For 13 crystals of space group C2/m that contain oxygen, the aim is to find one with a band gap of 2.056 eV (tolerance 0.200 eV). The band gap was obtained one candidate at a time, using PBEsol in Quantum ESPRESSO 7.5. Geometries were taken from a previous relaxation with PBE. Values of mean atomic mass are known in advance for all candidates and are shown below.

| candidate | mean atomic mass (u) |
|---|---|
| MgZn2Hg2O5 | 63.62 |
| Al2O3 | 20.39 |
| TiO2 | 26.62 |
| ScGaO3 | 32.54 |
| ZrRuPb2O6 | 70.27 |
| ZrHfO4 | 55.62 |
| In3Au5O4 | 116.11 |
| ScAlO3 | 23.99 |
| Hf3SiO8 | 57.63 |
| In3Ag5O4 | 78.98 |
| Na2CO3 | 17.66 |
| Li2O3 | 12.38 |
| ScInO3 | 41.55 |

Earlier results for crystals of space group C2/m that contain oxygen indicate that those with a higher mean atomic mass mostly have a smaller band gap, and the choice was guided by this.

The first candidate is Al2O3, for which a band gap of 4.355 eV is obtained.

Too high a value is obtained, so the search moves to a higher mean atomic mass. Hf3SiO8, at 57.63 u, gives 2.734 eV.

A linear estimate from the last two results places the target near a mean atomic mass of 73.21 u. The closest remaining candidate is ZrRuPb2O6, at 70.27 u, which gives 0.000 eV.

From a straight line through the two most recent results, a mean atomic mass of about 60.76 u is expected to meet the target. MgZn2Hg2O5, with 63.62 u, is nearest among those left and yields 0.000 eV.

The search is concluded without a match. Based on the results so far and the selection rule used, the sought crystal should have a mean atomic mass between 57.63 u and 63.62 u, but none of the untried candidates falls in that range. The closest result, 2.734 eV, was obtained for Hf3SiO8.